We look among 11 crystals that contain molybdenum for one with a maximum zone-centre phonon frequency without LO shift of 1047 cm⁻¹, within 20 cm⁻¹. The candidates are calculated one after the other with r2SCAN, using the unnamed plane-wave code.

The mean atomic mass of each candidate is known already. The values are these:

```
candidate          mean atomic mass (u)
InMo3Te3 (P6_3/m)                 112.2
Mo2GeC (P-6m2)                     69.1
Mo2AlC (P-6m2)                     57.7
NbMo (CsCl type)                   94.4
TiMoGe2 (P4mm)                     72.3
Nb2Mo (P-3m1)                      93.9
W3MoO12 (Pmm2)                     52.5
NbMoN2 (Imm2)                      54.2
WMoB (P3m1)                        96.9
NbWMo2 (Heusler)                  117.2
Ba2ZnMoO6 (Fm-3m)                  53.2
```

Since earlier results for crystals that contain molybdenum show the maximum zone-centre phonon frequency without LO shift mostly to be lower when the mean atomic mass is higher, the candidates are chosen with this in mind. We start with WMoB. Its maximum zone-centre phonon frequency without LO shift is 692 cm⁻¹. The result is below the target. We therefore move to a lower mean atomic mass and take Mo2GeC (69.1 u), which gives 569 cm⁻¹. Contrary to the rule of thumb, Mo2GeC takes us further from the target. Clearly mean atomic mass is not the only factor, and we continue. As the result lies below the target, the next choice is W3MoO12, with a lower mean atomic mass of 52.5 u. It gives 1046 cm⁻¹. That matches the target, 1047 cm⁻¹, and the search ends here.